The question is which of these 9 crystals that contain sodium has a minimum direct gap of 6.078 eV, within 0.200 eV. The minimum direct gap is calculated with WC in GPAW, one candidate at a time. Before these calculations, the structures had been relaxed with r2SCAN.

For each candidate the mean atomic mass is already available, as listed here.

| candidate | structure | mean atomic mass (u) |
|---|---|---|
| Na3GaF6 | Fm-3m | 25.3 |
| NaCoO2 | R-3m | 28.5 |
| Na3InF6 | Fm-3m | 29.8 |
| Na2Hf3Cl8 | R3m | 66.5 |
| Na3AlF6 | Fm-3m | 21.0 |
| Na3YBr6 | Fm-3m | 63.7 |
| Na2TaNbS6 | R3 | 51.2 |
| Na2TaNbO6 | R3 | 41.6 |
| NaReO4 | I4_1/a | 45.5 |

Earlier results for crystals that contain sodium show that those with a higher mean atomic mass mostly have a smaller minimum direct gap. That guides the choice of the next candidate. I started with Na2TaNbO6 and got a minimum direct gap of 2.797 eV. That is too low, so the next pick has a lower mean atomic mass: Na3AlF6, with 21.0 u. It gives 6.206 eV. With this result inside the tolerance, the search is complete after two runs.